## Dependence of the transverse strain of KAsF6 (R-3) on strain along [11-20] under uniaxial stress

At which strain along [11-20] under uniaxial stress does the transverse strain of KAsF6 (R-3) equal -0.769 %, within 0.100 %? PBE calculations in VASP 6.6.1 are used to answer this. Runs are available at -3, -1.5, +1.5 and +3 % and at no intermediate or further settings.

Starting at +1.5 %, the calculated value is -0.454 %. It is known that a crystal that is stretched in one direction usually shrinks across it. With the current value too high, this points to +3 % as the next setting. The run gave -0.794 %. The target is reached at +3 %, where the value is -0.794 %.